Search over 12 crystals of three elements. Target volume per atom: 13.24 Å³ within 0.30 Å³. Each candidate is a separate PBE+U calculation in VASP.

The mean atomic mass is already known for every candidate:

```
candidate,mean atomic mass (u)
Eu2Pd5Sn4 (Cmce),119
Gd2Mo3Si4 (P2_1/c),79
Gd2AlCu9 (Cmmm),76
LiV7O12 (C2/m),28
VFe5O8 (C2/m),33
Fe4As2O9 (P2_1/c),34
Ti4Cr2O11 (C2/m),28
Ti2Co2O7 (Fdd2),30
EuAlCo4 (P6/mmm),69
EuCo6Sn6 (P6/mmm),94
MnZn6O8 (Fm-3m),38
V4Cu2O9 (P-3c1),32
```

The search relies on earlier results for crystals of three elements. In these, the volume per atom is mostly larger where the mean atomic mass is higher.

The search starts with Ti4Cr2O11, which gives 12.02 Å³. Too low. So the next pick has a higher mean atomic mass. Fe4As2O9, with 34 u, gives 13.40 Å³. The target was 13.24 Å³. This crystal meets it. No further candidates are needed.